Adjustment of the mean nearest-neighbour distance of Ni7Si4 (P-6m2) by variation of biaxial strain in the (0001) plane

Calculations with PBEsol in VASP 6.6.1 were used to establish at which biaxial strain in the (0001) plane the mean nearest-neighbour distance of Ni7Si4 (P-6m2) comes to 2.3122 Å, with a tolerance of 0.0020 Å. Runs can be carried out at -1.5, 0, +1.5 and +3 % and at no other settings.

The search was started at +1.5 %, where a value of 2.2998 Å was obtained.

Because stretching a crystal usually moves its atoms apart, a result that is too low indicates on which side the next setting lies. +3 % was therefore run, giving 2.3120 Å. This lies within the tolerance, and the search was completed.